### Finding a crystal with a wanted band gap among crystals of space group P-43m that contain nitrogen

In this example, the question is which of 8 crystals of space group P-43m that contain nitrogen has a band gap of 1.26 eV, within 0.10 eV. We calculate the band gap for one candidate at a time, using HSE06 in VASP 6.6.1. For the geometry, the structures were taken as relaxed earlier with PBE. To guide the choice, the table below gives the known mean atomic mass for every candidate.

```
candidate  mean atomic mass (u)
Al3InN4                      31
In4PN3                       67
SiGeC4N8                     19
Al4P3N                       27
In4AsN3                      72
LiZnN                        29
B4P3N                        19
Al4AsN3                      28
```

Here a trend helps: among crystals of space group P-43m that contain nitrogen, a higher mean atomic mass mostly goes with a smaller band gap, according to earlier results. This guides which candidate to try next.

To start, we calculate B4P3N and obtain 1.39 eV.

That is too high, so next is a crystal with a higher mean atomic mass: Al4AsN3, at 28 u. It gives 0.00 eV.

Because the result is too low, we choose Al4P3N, whose mean atomic mass of 27 u is lower. Its result is 1.32 eV.

That value is close enough to the target of 1.26 eV, and this crystal is the one the search was after. It took three runs.